### Determination of the biaxial strain in the (001) plane that gives Pt2SiGe (Pmc2_1) a specified density

Calculations with PBE in GPAW are used to find the biaxial strain in the (001) plane at which the density of Pt2SiGe (Pmc2_1) comes to 12.73 g/cm³, to within 0.02 g/cm³. Calculations are available only at -2, -1, 0, +1 and +2 %.

At 0 %, the starting point, the calculation gives 12.61 g/cm³. Stretching a crystal usually lowers its density, as is known. As the value so far is too low, the search continues with -2 %, which produces 12.83 g/cm³. A straight line through the two most recent results suggests the target near -1.1 %. The closest available setting is at -1 %, and there the value is 12.72 g/cm³. The result meets the target of 12.73 g/cm³ within the tolerance, so the search stops after three runs.